# Finding the biaxial strain in the (0001) plane that gives AgHF2 (R-3m) a chosen volume per atom

The question is at which biaxial strain in the (0001) plane the volume per atom of AgHF2 (R-3m) reaches 13.787 Å³, within 0.020 Å³. Calculations with PBEsol in VASP answer it. The calculations cover only the settings -1, 0, +1 and +2 %.

The search starts at 0 %. This gives 13.819 Å³.

So far the value is too high. It is known that stretching a crystal usually gives it more volume. The search therefore moves to −1 %, which gives 13.730 Å³. No setting meets the target of 13.787 Å³. It lies between the results for −1 % and 0 %, which are neighbours. Both miss the tolerance. The nearest result is 13.819 Å³, from 0 %. Linear interpolation puts the target at about −0.4 %.